Which of 11 crystals of three elements has a minimum direct gap of 3.82 eV, within 0.10 eV? The minimum direct gap is calculated with r2SCAN in GPAW, one candidate at a time.

Already available for all candidates is the mean atomic mass:

```
candidate  structure  mean atomic mass (u)
ScIn3N4           Pc                  55.7
Zn5SeS4           Cm                  53.4
ZnPb2S3         Immm                  96.0
Ca2OF2          Cmmm                  26.8
BaSrO2         P-6m2                  64.2
RbNaS         P4/nmm                  46.8
Ba2CdN2       I4/mmm                  83.0
HfGeO4          R-3m                  52.5
Pb6Te5Se       P-3m1                 163.3
NaNbS2      P6_3/mmc                  45.0
Pb3TeSe2        Immm                 151.2
```

For crystals of three elements, a higher mean atomic mass has mostly been found together with a smaller minimum direct gap in earlier results. The next candidate was selected on this basis.

The search begins with NaNbS2, which gives 1.54 eV. The value falls short of the target. A lower mean atomic mass is chosen, that of Ca2OF2 (26.8 u), giving 3.81 eV. With this result the search ends, since this crystal is the one being looked for.